# Finding the biaxial strain in the (001) plane that gives HfSnO4 (Cmmm) a prescribed minimum direct gap

The minimum direct gap of HfSnO4 (Cmmm) is to be brought to 3.57 eV, with a tolerance of 0.01 eV, by varying the biaxial strain in the (001) plane. All values are obtained from HSE06 calculations in the unnamed plane-wave code. The calculations were performed on structures previously relaxed with PBE. Calculations can be carried out at the following settings only: 0, +1, +2 and +3 %.

The first run, at 0 %, gives 3.85 eV. At the first setting, which lies at one end of those available, the value is too high. It follows that the next candidate is +2 %. This run gives 3.66 eV.

From a linear estimate based on the last two results, the target should be reached near +2.9 %. The run is therefore made at +3 %, the closest setting available, and 3.57 eV is obtained. This is within the tolerance, and the search is ended.